The search covers 13 films that contain gallium and stops at one whose ionisation energy is 5.72 eV, within 0.03 eV. Calculations use HSE06@PBE in GPAW, one candidate per run. These calculations start from structures relaxed with another method, r2SCAN.

Earlier calculations give the band gap of each candidate, listed below.

\begin{tabular}{lrrr}
\hline
candidate & crystal structure & film & band gap (eV) \\
\hline
Ga4InP5(010) & Cm & 5.8 Å & 1.13 \\
AlGaBAs3(11-20) & P3m1 & 7.7 Å & 1.44 \\
AlGaAsP(010) & Cm & 11.8 Å & 1.76 \\
AlGa2As3(010) & Imm2 & 12.1 Å & 1.56 \\
LiGaSe2(110) & I-42d & 6.2 Å & 3.33 \\
Ga5As2P3(100) & C2 & 17.5 Å & 1.67 \\
GaAs(110) & zinc blende & 10.1 Å & 1.39 \\
AlGa4As4P(100) & Imm2 & 6.0 Å & 0.92 \\
Al2GaSb3(010) & Imm2 & 19.6 Å & 1.16 \\
AlGa3P2N2(010) & Cm & 8.8 Å & 2.30 \\
GaIn2P3(010) & Imm2 & 6.1 Å & 1.26 \\
AlGaInP3(010) & Cm & 7.9 Å & 2.11 \\
AlGa2SbAs2(100) & I-4m2 & 8.2 Å & 1.38 \\
\hline
\end{tabular}

The choice of candidate follows a trend from earlier results for films that contain gallium: where the band gap is larger, the ionisation energy is mostly higher as well.

The first candidate is GaIn2P3(010), with an ionisation energy of 5.45 eV. Since the value is below the target, a crystal with a larger band gap is chosen next. This is AlGaAsP(010), at 1.76 eV, and it gives 5.72 eV. This crystal meets the target of 5.72 eV, found after two runs.